At which share of Al replaced by Ga does the band gap of Al3InO6 (R3) reach 2.05 eV, within 0.08 eV? We answer this with PBEsol calculations in VASP. Calculations can be done at 0, 33.3, 66.7 and 100 % only, which sets the resolution of the answer.

At 66.7 %, the first result is 2.61 eV. Too high, but a single run does not tell us the direction. At 33.3 % the result is 3.14 eV.

Since the last step moved away from the target, we try 100 % on the other side. The result is 2.10 eV. This is within the tolerance, so the search stops here.